# Adjusting the biaxial strain in the (110) plane to bring NbAlPb2O6 (P4/mmm) to a target density

NbAlPb2O6 (P4/mmm): which biaxial strain in the (110) plane gives a density of 8.06 g/cm³, to within 0.02 g/cm³? Calculations with MACE-MPA-0 in MACE should answer this. The available settings are 0, +1.2, +2.4 and +3.6 %. No runs are possible between or beyond them.

At 0 % the result is 8.17 g/cm³.
As the value is too high and stretching a crystal usually lowers its density, the search moves to +1.2 %. This gives 8.05 g/cm³.
That meets the target of 8.06 g/cm³ within tolerance. No further runs needed.